**The refractive index at 589 nm with excitons of N (Pa-3) as a function of pressure: work so far**

For N (Pa-3), the task is to tune the pressure until the refractive index at 589 nm with excitons is 1.451, within 0.006. Each setting is calculated with HSE06+BSE in VASP 6.6.1. Before these calculations, the structures had already been relaxed with HSE06+D3. The calculations can be done at 0, 1.5, 3 and 4.5 GPa and at no other settings.

Our first calculation was done at 0 GPa. It gives 1.395. The first run already used the setting at the end of the range, and its value came out too low. Only settings on one side remain, so the next run used 1.5 GPa, which gave 1.453. That meets the target of 1.451 within the tolerance, which ends the search after two runs. If we interpolate between the runs, the setting for exactly 1.451 comes out near 1.45 GPa.